# Searching crystals of space group Pmn2_1 that contain germanium for a target volume per atom

Which of 9 crystals of space group Pmn2_1 that contain germanium has a volume per atom of 14.78 Å³, within 0.20 Å³? We calculate the volume per atom one candidate at a time with MACE-MPA-0 in MACE 0.3.16.

Below is the mean atomic mass for all candidates, known before the search starts.

```json
[
  {"candidate": "Ni4SiGe", "mean atomic mass (u)": 56},
  {"candidate": "Fe2SiGe", "mean atomic mass (u)": 53},
  {"candidate": "HfNiGe2", "mean atomic mass (u)": 96},
  {"candidate": "TiCoSiGe", "mean atomic mass (u)": 52},
  {"candidate": "TiNiGe2", "mean atomic mass (u)": 63},
  {"candidate": "Mn2GeB", "mean atomic mass (u)": 48},
  {"candidate": "GeSnO4", "mean atomic mass (u)": 43},
  {"candidate": "MoSiGe", "mean atomic mass (u)": 66},
  {"candidate": "NiPdSiGe", "mean atomic mass (u)": 66}
]
```

To pick the next candidate, it helps that in earlier results for crystals of space group Pmn2_1 that contain germanium, those with a higher mean atomic mass mostly had a larger volume per atom.

Our first calculation is for GeSnO4 and gives 11.13 Å³.

Below the target. MoSiGe has a higher mean atomic mass, 66 u, and gives 15.11 Å³.

The linear estimate from the last two results is a mean atomic mass of about 64 u. We take TiNiGe2, at 63 u the nearest one left, and get 14.85 Å³.

That matches the target of 14.78 Å³, and the search ends after three runs.